## Screening crystals that contain nitrogen for a target band gap

Which of 9 crystals that contain nitrogen reaches a band gap of 3.841 eV, within 0.200 eV? We compute candidates one by one using HSE06 in VASP. The structures come from an earlier relaxation with PBE, a different method from the one used here. For guidance we list the known mean atomic mass of each candidate:

```
candidate         mean atomic mass (u)
Sc5InN6 (P2/m)                    35.3
GaInAsN (P3m1)                    68.4
Sc4Ga3BN8 (Pm)                    32.0
HfSiGe3SnN8 (Pm)                  46.8
Sc3Al2GaN6 (R3)                   28.5
RbHfCuN2 (P-4m2)                  71.1
GaAl3N4 (Cm)                      25.8
YAlGa3In3N8 (Pm)                  48.8
B3Sb2N (P3m1)                     48.3
```

Among crystals that contain nitrogen, a higher mean atomic mass mostly goes with a smaller band gap, according to earlier results. The search uses this to pick candidates.

1. The calculation for HfSiGe3SnN8, our first pick, gives 2.700 eV.
2. We need a higher value and turn to Sc5InN6, with a lower mean atomic mass of 35.3 u. It returns 1.583 eV.
3. The value for Sc5InN6 drifts away from the target. The mean atomic mass guides the search only in part, and we proceed. Since the value is too low, we try GaAl3N4, which has a lower mean atomic mass (25.8 u). Result: 4.684 eV.
4. Linear estimate: a mean atomic mass of about 28.4 u. Nearest remaining candidate: Sc3Al2GaN6 (28.5 u). Result: 3.977 eV.

The result meets the target of 3.841 eV, so this crystal is the answer.